Which of 8 crystals of space group Fmm2 that contain molybdenum has a density of states near the Fermi level of 0.4 states/eV per atom, within 0.1 states/eV per atom? The density of states near the Fermi level is calculated with PBEsol in the unnamed code, one candidate at a time.

Listed below is the mean atomic mass, already available, for each candidate.

| candidate | mean atomic mass (u) |
|---|---|
| W2MoSi4Ge2 | 80.14 |
| Ti3MoSi2 | 49.29 |
| Zr3MoSi2 | 70.97 |
| Ta3MoSi2 | 115.83 |
| V3MoSi2 | 50.82 |
| TaW3Mo | 165.68 |
| ZrTa2MoSi2 | 100.87 |
| TaWMo | 153.58 |

Earlier results for crystals of space group Fmm2 that contain molybdenum show that those with a higher mean atomic mass mostly have a lower density of states near the Fermi level. This guides the choice.

1. The search starts with Ti3MoSi2, which gives 0.8 states/eV per atom.
2. Since the value is too high, the search moves to a higher mean atomic mass. ZrTa2MoSi2, with 100.87 u, gives 0.6 states/eV per atom.
3. By a linear estimate from the last two results, the target corresponds to a mean atomic mass near 152.45 u. TaWMo, with 153.58 u, is the closest remaining candidate and gives 0.5 states/eV per atom.

This is the crystal sought. The search ends after three runs.